Screening crystals of space group I-4m2 that contain arsenic by lattice parameter c

We look for a lattice parameter c of 17.0280 Å, within 0.0500 Å, among 13 crystals of space group I-4m2 that contain arsenic. The candidates are calculated one after the other with PBE+D3(BJ), run in GPAW 26.7.0. The mean atomic mass is already known for every candidate. It is listed below.

| candidate | mean atomic mass (u) |
|---|---|
| In3As2P | 87.5 |
| Ga3SbAs2 | 80.1 |
| Al2GaAs2P | 50.8 |
| Al2GaAs3 | 58.1 |
| Ga3BiAs2 | 94.7 |
| GaIn2As3 | 87.4 |
| Al3As2P | 43.6 |
| Ga3As2P | 65.0 |
| AlIn2As3 | 80.2 |
| In3AsP2 | 80.2 |
| Al3SbAs2 | 58.8 |
| Al3AsP2 | 36.3 |
| In3SbAs2 | 102.7 |

In earlier results for crystals of space group I-4m2 that contain arsenic, crystals with a higher mean atomic mass mostly show a larger lattice parameter c. The choice of candidate follows this trend.

We start the search with Ga3BiAs2 and obtain 17.7259 Å.

The value is above the target. We therefore choose Ga3SbAs2, which has a lower mean atomic mass of 80.1 u, and obtain 17.4786 Å.

Following the straight line through the last two results leads to a mean atomic mass near 53.5 u. The best match left is Al2GaAs2P, at 50.8 u. Its value is 16.7662 Å.

From the last two points, a straight line gives a mean atomic mass of about 61.6 u for the target. We pick Al3SbAs2, whose mean atomic mass of 58.8 u is nearest, and obtain 17.4482 Å.

Drawing a straight line through the last two results, we expect the target near a mean atomic mass of 53.9 u. The closest remaining candidate is Al2GaAs3 at 58.1 u, and it gives 17.0320 Å.

That is close enough to 17.0280 Å, and the search ends with this crystal.